At what biaxial strain in its plane does the film height of CrCoS2Br2 (single layer) reach 5.410 Å, within 0.008 Å? We answer this with PBEsol calculations in VASP. We can carry out calculations at -1.6, -0.8, 0, +0.8 and +1.6 %, and at no other settings.

The first run, at 0 %, gives 5.492 Å.

The value lies above the target, so a second point at -1.6 % was calculated to fix the direction. It gives 5.575 Å.

A straight line through the last two runs reaches the target at about +1.58 %. The nearest available setting is +1.6 %, which gives 5.413 Å.

That is within the tolerance of the target, so the search stops here.